Using the unnamed code with PBE, we calculate the volume per atom of 11 crystals that contain zinc, one at a time, looking for a value of 13.0 Å³ within 0.5 Å³.

The table below lists the mean atomic mass of each candidate, which is already known.

```
candidate,structure,mean atomic mass (u)
ZnCd5S6,P-4m2,68.32
Mg2Zn3O,P-3m1,43.46
ZnPt9Si6,P1,124.35
ZnCd5O6,P-4m2,60.29
ZnCd3Se2S2,Pmn2_1,78.08
ZnO,P4/nmm,40.69
ZnO,R-3m,40.69
ZnGe3,Cu3Au type,70.82
ZnBrF,P4/nmm,54.76
Zn3AuP,Pm-3m,84.82
Zn4SO3,P-43m,42.70
```

In earlier results for crystals that contain zinc, crystals with a higher mean atomic mass have usually had a larger volume per atom. The search makes use of this trend.

We start with ZnCd5O6. Its volume per atom is calculated to be 16.0 Å³. Too high. A lower mean atomic mass should help, so Mg2Zn3O is next, with a mean atomic mass of 43.46 u. It gives 14.7 Å³. The result is above the target, so we move to a crystal with a lower mean atomic mass. We choose ZnO (P4/nmm) (40.69 u), which gives 13.1 Å³. ZnO (P4/nmm) gives 13.1 Å³, which meets the target of 13.0 Å³. That completes the search after three runs.